Search among films that contain strontium for a given ionisation energy

Problem: which of 12 films that contain strontium has an ionisation energy of 4.03 eV, within 0.10 eV? The ionisation energy is calculated with HSE06 in VASP 6.6.1, one candidate at a time. The following table lists the band gap of each candidate, known from earlier calculations.

| candidate | crystal structure | film | band gap (eV) |
|---|---|---|---|
| Sr2MgSb2(100) | Cmc2_1 | 4.7 Å | 1.0 |
| SrS3(100) | Aea2 | 16.9 Å | 2.2 |
| Sr2ZnBiP(010) | P2_1/m | 6.7 Å | 1.2 |
| SrW2O6(010) | C2/m | 17.6 Å | 2.6 |
| Ba2SrS3(100) | Immm | 11.0 Å | 2.7 |
| SrZnO2(010) | Pnma | 8.3 Å | 2.9 |
| SrN6(010) | Fddd | 5.7 Å | 5.3 |
| SrAgBiSe3(010) | P2_1/m | 10.4 Å | 2.2 |
| Sr5TeSe4(001) | I4/m | 6.3 Å | 3.3 |
| Sr2ScBiO6(11-20) | R-3 | 11.6 Å | 2.9 |
| SrZn2P2(11-20) | P-3m1 | 8.1 Å | 1.9 |
| SrSnO3(001) | Pnma | 11.4 Å | 2.9 |

Within films that contain strontium, earlier results show that candidates with a larger band gap mostly have a higher ionisation energy. The next candidate is chosen accordingly.

The first candidate is SrSnO3(001). Its ionisation energy comes out at 6.98 eV. The value is above the target. The next candidate, Sr2ZnBiP(010), has a smaller band gap of 1.2 eV and yields 4.07 eV. Sr2ZnBiP(010) meets the target with 4.07 eV, after two runs.